## Adjusting the strain along the line at right angles to a shortest lattice vector under uniaxial stress to set the mean nearest-neighbour distance of HfSnTe2Se2 (single layer)

For HfSnTe2Se2 (single layer), we searched for the strain along the line at right angles to a shortest lattice vector under uniaxial stress yielding a mean nearest-neighbour distance of 2.745 Å within 0.001 Å, with each run calculated at the PET-OMat-S level in UPET. Runs can be carried out only at 0, +1, +2 and +4 %, with no intermediate settings.

At 0 %, the initial run returns 2.756 Å.

With the first run placed at one end of the range of settings and its result too high, all remaining candidates lie on a single side. Among them, +2 % comes next, and it gives 2.745 Å.

With this result inside the tolerance, the search stops, having taken two runs in total.